Target band gap: a search among crystals of space group P-43m

The question is which of 9 crystals of space group P-43m has a band gap of 1.964 eV, within 0.050 eV. We calculate the band gap one candidate at a time with HSE06 in VASP 6.6.1. We did not relax the structures in this step. That had already been done with PBE. For reference, the known values of mean atomic mass are:

```
candidate    mean atomic mass (u)
Zn4TeS3                      60.7
LiZnN                        28.8
Zr4Co4BiSb3                  97.9
Be4SeS3                      26.4
CdHg3Se4                    128.8
Ga4AsP3                      55.8
Cd4Te3Se                    113.9
Si5Sn3                       62.1
Si7Ge                        33.7
```

For crystals of space group P-43m, earlier results point to a trend: as the mean atomic mass goes up, the band gap mostly goes down. So a higher mean atomic mass suggests a smaller band gap, and we pick accordingly.

Our first run is on Si5Sn3, which gives 0.921 eV. Since the value is too low, we try Be4SeS3, which has a lower mean atomic mass of 26.4 u. Result: 3.600 eV. A linear estimate from the last two points lands at about 48.2 u for mean atomic mass. The closest remaining candidate is Ga4AsP3 (55.8 u), which gives 1.958 eV. This crystal fits the requirement, which wraps up the search after three runs.